The question is which of 9 crystals that contain tellurium has a minimum direct gap within 0.04 eV of 0.51 eV. Calculations with optB88-vdW in CP2K 2026.2 are made for one candidate after another.

For each candidate, the formation energy is available from earlier calculations. The table that follows gives these values.

| candidate | structure | formation energy (eV/atom) |
|---|---|---|
| ZnPbTe2 | P-6m2 | -0.230 |
| WMoTe2Se2 | P-6m2 | -0.333 |
| Ca4Te3S | Pm-3m | -1.896 |
| CsLuCdTe3 | Cmcm | -1.107 |
| Sc2Ge2Te5 | Cm | -0.731 |
| W2Mo2TeSe7 | Pm | -0.528 |
| GeSn2Te2Se | P-3m1 | -0.293 |
| WMoTe2Se2 | P3m1 | -0.302 |
| ZnCdTeSe | R3m | -0.551 |

For crystals that contain tellurium, earlier results link formation energy and minimum direct gap. Those with a higher formation energy mostly have a smaller minimum direct gap. This relation guides the choice. The first candidate is GeSn2Te2Se. Its minimum direct gap comes out as 0.25 eV. Since the result is too low, ZnCdTeSe is chosen next for its lower formation energy of -0.551 eV/atom. It yields 0.53 eV. This crystal is therefore the one that was sought.